**Selection of a crystal by work function from sheets that contain manganese**

Which of 10 sheets that contain manganese has a work function of 4.851 eV, within 0.050 eV? The work function is calculated with PBEsol in VASP, one candidate at a time. Each candidate has a mean nearest-neighbour distance from earlier calculations. These are listed below.

```
candidate,mean nearest-neighbour distance (Å)
MnPTe3,2.51
MnCrO4,1.90
MnS,2.21
Mn2GeO2,1.89
MnAlP2S6,2.15
MnPS3,2.14
MnPSe3,2.30
MnBrO,2.13
MnFeTe2,2.55
MnTe,2.53
```

Previous results on sheets that contain manganese indicate that the work function is mostly smaller when the mean nearest-neighbour distance is larger. This trend directs the search.

1. Run 1: MnPSe3, with a work function of 4.770 eV.
2. The result falls short of the target. Next comes MnS, whose mean nearest-neighbour distance is smaller at 2.21 Å. Result: 4.862 eV.

The search ends with this crystal.